Which share of Ga replaced by Al gives Ga3InP4 (Cm) a volume per atom of 22.193 Å³, to within 0.006 Å³? Calculations with PBE in ABINIT are used to find out. Consider only 0, 33.3, 66.7 and 100 %, since runs at any other setting are not possible here.

A first calculation at 0 % gives 22.266 Å³.

The first value is too high, and it was obtained at an end of the range. Only one direction is left. Setting 33.3 % gives 22.227 Å³.

The line through the two most recent results meets the target at roughly 62 %. Rounded to an available setting, this is 66.7 %, giving 22.191 Å³.

This meets the target of 22.193 Å³ within the tolerance. The search ends after three runs.

The complete sequence of runs is summarized below.

| share replaced (%) | volume per atom (Å³) |
|---|---|
| 0 | 22.266 |
| 33.3 | 22.227 |
| 66.7 | 22.191 |